Calculations with PET-MAD-S 1.6 in UPET 0.3.1 are used to find out which pressure brings the volume per atom of Cu3SbSe4 (R3m) to 22.14 Å³, to within 0.07 Å³. No settings other than 0, 1.5, 3 and 4.5 GPa can be used in the calculations.

The value at 4.5 GPa, the first setting tried, is 21.24 Å³.

At this stage the value is too low. Since pressure lowers the volume per atom, the search moved to 1.5 GPa, and the calculation there gave 22.10 Å³. This meets the target of 22.14 Å³ within the tolerance, and the search ends.